Among 11 crystals of space group C2/m, one with a maximum zone-centre phonon frequency without LO shift of 903 cm⁻¹, within 30 cm⁻¹, is sought. Calculations use PBEsol in VASP, one candidate per run. Earlier calculations give the mean nearest-neighbour distance for each candidate:

```
candidate     mean nearest-neighbour distance (Å)
V2ZnO6                                      1.746
Li2CdGeO4                                   1.981
Ba2Nb2O7                                    1.986
ScGaCu2O4                                   1.883
Ga2O3                                       1.868
Pt3Se4S2                                    2.454
NbWSi4                                      2.631
TaP2                                        2.445
Sb2Te2Se                                    2.893
Bi2Sb2Te3Se3                                2.890
Sr2PtSO6                                    1.888
```

In earlier results for crystals of space group C2/m, the mean nearest-neighbour distance and the maximum zone-centre phonon frequency without LO shift mostly move in opposite directions. A candidate with a larger mean nearest-neighbour distance is therefore expected to have a lower maximum zone-centre phonon frequency without LO shift.

1. Starting with NbWSi4, the calculated maximum zone-centre phonon frequency without LO shift is 398 cm⁻¹.
2. Ga2O3 follows, chosen for its smaller mean nearest-neighbour distance of 1.868 Å. Result: 733 cm⁻¹.
3. To raise the value, V2ZnO6 (mean nearest-neighbour distance 1.746 Å, so smaller) is tried: 913 cm⁻¹.

That meets the target within the tolerance. This crystal is the one sought, and the search ends here.